**Selection of a crystal with a target minimum direct gap from crystals that contain strontium**

A minimum direct gap of 2.764 eV, within 0.040 eV, was sought among 9 crystals that contain strontium by calculating one candidate at a time with PBEsol+U in VASP. The crystal structures had previously been relaxed with PBE. The candidates are listed below together with their known mean atomic mass.

| candidate | mean atomic mass (u) |
|---|---|
| BaSrTi2O6 (Pm) | 41.7 |
| BaSrHf2O6 (Pmm2) | 67.8 |
| Sr2TiSnO6 (P4/mmm) | 43.8 |
| Sr2HfTiO6 (P4/mmm) | 49.8 |
| SrCaSn2O6 (P4/mmm) | 46.1 |
| BaSrHfTiO6 (Pmmm) | 54.7 |
| BaSrZrHfO6 (Pmmm) | 59.1 |
| BaSrTi2O6 (P4mm) | 41.7 |
| BaSrHfSnO6 (Pmmm) | 61.8 |

In the search, use was made of the tendency, seen in earlier results for crystals that contain strontium, of a higher mean atomic mass to go mostly with a larger minimum direct gap.

The first candidate is BaSrHf2O6, whose minimum direct gap was calculated as 3.596 eV.

As the value exceeded the target, BaSrHfTiO6, whose mean atomic mass is lower at 54.7 u, was calculated next and gave 2.773 eV.

With this, the sought crystal was found after two runs in total.